**Picking, from crystals of space group P-6m2 that contain selenium, a crystal with a chosen maximum atomic spin moment**

Among 8 crystals of space group P-6m2 that contain selenium, we search for one with a maximum atomic spin moment of 1.2 μB within 0.1 μB, calculating each candidate separately with PBEsol in GPAW.

Earlier calculations give the following values of mean nearest-neighbour distance for the candidates.

| candidate | mean nearest-neighbour distance (Å) |
|---|---|
| Ti2Se2O | 2.3034 |
| NbCrSe2 | 2.4802 |
| Fe2SbSe | 2.4349 |
| Fe4Sb2TeSe | 2.4939 |
| Mn4Te3Se | 2.7051 |
| Mn2TeSe | 2.6564 |
| Fe2TeSe | 2.4642 |
| Mn2SeS | 2.4770 |

Here we rely on earlier results for crystals of space group P-6m2 that contain selenium, in which a larger mean nearest-neighbour distance mostly goes together with a larger maximum atomic spin moment.

Starting with Mn2SeS, the calculation gives a maximum atomic spin moment of 3.5 μB.

Too high, then. Next is Ti2Se2O, whose mean nearest-neighbour distance of 2.3034 Å is smaller, and it yields 0.4 μB.

As the value falls short of the target, the next candidate should have a larger mean nearest-neighbour distance. This is Fe2SbSe, at 2.4349 Å, which gives 1.2 μB.

With this crystal the search ends after three runs.